Among 8 crystals that contain aluminium, one is wanted with an estimated Vickers hardness of 7.20 GPa, give or take 0.06 GPa. The estimated Vickers hardness comes from LDA calculations in CP2K, run for one candidate at a time. The formation energy of each candidate comes from earlier calculations and is collected in the following table.

```
candidate  structure  formation energy (eV/atom)
GaAl3As4       P-43m                      −0.455
Al3P2N         I-4m2                      −0.779
Al2SbAs       Pmn2_1                      −0.326
AlGaInAs3       P3m1                      −0.320
Al4AsP3         Amm2                      −0.597
Al4SbAs3          Cm                      −0.403
AlInP2          P3m1                      −0.395
AlInP2         P-4m2                      −0.419
```

Earlier results for crystals that contain aluminium show that those with a higher formation energy mostly have a lower estimated Vickers hardness, which helps guide the choice. The first candidate is Al3P2N, and its estimated Vickers hardness comes out as 8.94 GPa. To bring the value down, a crystal with a higher formation energy is needed. Al4AsP3, with a formation energy of −0.597 eV/atom, gives 7.19 GPa. That is close enough to 7.20 GPa, which makes this the crystal the search was after.